Finding the biaxial strain in the (0001) plane that gives Al2SeS (P-6m2) a chosen minimum direct gap

This search looks for the biaxial strain in the (0001) plane that gives Al2SeS (P-6m2) a minimum direct gap of 2.67 eV ± 0.02 eV. The runs are made with r2SCAN+D4 in VASP 6.6.1. All calculations start from structures relaxed with PBE+D3(BJ). Results can be obtained at 0, +1.5, +3 and +4.5 % only.

The search begins at 0 %, which gives 2.73 eV.
The first run used an end setting. Its result is too high. So the remaining candidates all lie on one side. The run at +1.5 % comes next. It yields 2.68 eV.
This matches the target of 2.67 eV within the tolerance. The search stops here.